For Ti3PtSi4 (Pm), I searched for the strain along [001] under uniaxial stress that gives a volume per atom of 14.79 Å³ within 0.01 Å³, using calculations with r2SCAN in VASP 6.6.1. Runs were possible only at -1.5, -0.75, 0, +0.75 and +1.5 %, so I had to choose from these values.

I began with a run at 0 %, which gave 14.75 Å³. The value so far was too low. Since stretching a crystal usually gives it more volume, I moved to +1.5 %, which gave 14.84 Å³.

From a linear estimate based on the last two runs, the target should be at about +0.67 %. I ran the closest available setting, +0.75 %, and got 14.79 Å³. That is close enough to the target of 14.79 Å³, and the search ended after three runs.